At which thickness of a film with (010) faces does the ionisation energy of Ga3AlAs4 (Cm) reach 5.75 eV, within 0.02 eV? Calculations with LDA in VASP 6.6.1 answer this. Only the values 4, 5.9, 7.9 and 9.9 Å can be sampled in the calculations.

At 7.9 Å, the first run gives 5.47 eV.

The result is below the target. A single run cannot show the direction, so the next run is at 4 Å. It gives 5.76 eV. This meets the target of 5.75 eV within the tolerance. The search ends.